Dependence of the lattice parameter c of In5AsP4 (I-4) on pressure

The question was at which pressure the lattice parameter c of In5AsP4 (I-4) comes to 5.821 Å, within 0.008 Å. We answered it with PBE+D3 calculations in SIESTA 5.4.2. No setting other than 0, 2, 4 and 6 GPa is accessible to the calculations.

The initial run at 0 GPa resulted in 5.987 Å.

So far the result is too high. It is known that pressure usually shortens the lattice parameters. The search therefore moves to 2 GPa. There the value is 5.926 Å.

A linear estimate from the last two runs places the target near 5.4 GPa. We used the nearest available setting, 6 GPa, and obtained 5.824 Å.

This lies within the tolerance of the target value. No further runs are needed.

The table below lists all runs described above in the order in which they were performed.

| pressure (GPa) | c (Å) |
|---|---|
| 0 | 5.987 |
| 2 | 5.926 |
| 6 | 5.824 |